Calculations with PBE in ABINIT 10.8.3 are used to find the biaxial strain in the (001) plane at which the minimum direct gap of GaInP2 (P-4m2) equals 0.523 eV to within 0.010 eV. Within this work, runs are possible at -1.5, 0, +1.5 and +3 % and at no other settings.

Starting at 0 %, the calculation gives 0.734 eV. Since the value is too high and one run alone cannot show the direction, a second run follows at -1.5 %, giving 0.790 eV. With the last step in the wrong direction, +1.5 % on the other side comes next, giving 0.668 eV. Since the last step did not go far enough, +3 % comes next, giving 0.528 eV. This is within the tolerance, so the search ends here.